For Hf3Ti2TaN6 (C2/m), the question is which biaxial strain in the (001) plane yields a mean nearest-neighbour distance of 2.1578 Å, within 0.0040 Å. The answer is sought through PBEsol calculations performed with VASP. Calculations are available only at the following settings: -4.5, -3, -1.5 and 0 %.

The search begins at 0 %, which gives 2.1751 Å. At this stage the result is too high. It is known that stretching a crystal usually moves its atoms apart. The search therefore moves to −1.5 %, where the value is 2.1589 Å. This meets the target within the tolerance. The search concludes after two runs.